# Dependence of the density of K4ZnBiAs (R3m) on the biaxial strain in the (10-10) plane and choice of a working point

The question here is which biaxial strain in the (10-10) plane gives K4ZnBiAs (R3m) a density of 2.977 g/cm³, to within 0.004 g/cm³. Calculations with r2SCAN, run in the unnamed plane-wave code, are used to answer it. Calculations are available only at the following settings: -1, -0.5, 0, +0.5 and +1 %.

At +0.5 %, the starting point, the calculation gives 2.935 g/cm³. The value so far is too low. Since stretching a crystal usually lowers its density, the next run moves to -0.5 %, which gives 2.978 g/cm³. With this the target of 2.977 g/cm³ is met within the tolerance, and the search is complete. Interpolation between the calculated points suggests that 2.977 g/cm³ is met exactly at about -0.477 %.